This search uses SevenNet-0 in SevenNet 0.13.0 to find out at which share of Ga replaced by In the formation energy of AlGa3O6 (R3) comes to -2.0461 eV/atom, within 0.0100 eV/atom. The available settings are limited to 0, 33.3, 66.7 and 100 %.

At 100 %, the first result is -1.9074 eV/atom. Run one used an extreme setting, and its value was too high. That leaves settings on one side only, and 33.3 % comes next, giving -2.0460 eV/atom. Close enough to -2.0461 eV/atom, so no further runs are needed.